The biaxial strain in the (11-20) plane required for GaN (wurtzite) to have a minimum direct gap of 3.28 eV, within a tolerance of 0.02 eV, is found through a series of HSE06@PBE calculations in GPAW. The crystal structures were relaxed beforehand with PBEsol. Runs can be carried out at -1.6, -0.8, 0, +0.8 and +1.6 %, and at no other setting.

At 0 %, the initial run gives 3.20 eV.

This value is too low, and a single run does not show which direction to take, so a second run is made at -0.8 %. It gives 3.27 eV.

This value lies within the tolerance of the target, so the search stops here.